Search for the strain along [0001] under uniaxial stress at which LuSc3Al2Ga2O12 (R3) reaches a given volume per atom

Goal: a volume per atom of 10.68 Å³ for LuSc3Al2Ga2O12 (R3), within 0.01 Å³, by varying the strain along [0001] under uniaxial stress. All runs use PBE in the unnamed code. Each run must use one of the following settings: -1.2, 0, +1.2 and +2.4 %.

At -1.2 %, the first calculation gives 10.60 Å³. With the value too low, the search moves toward +1.2 % because stretching a crystal usually gives it more volume. That run gives 10.76 Å³. The last two runs give a linear estimate of about 0.0 %, so the next run is at 0 %, the nearest available setting. It gives 10.68 Å³. With this result inside the tolerance, the search for 10.68 Å³ is complete.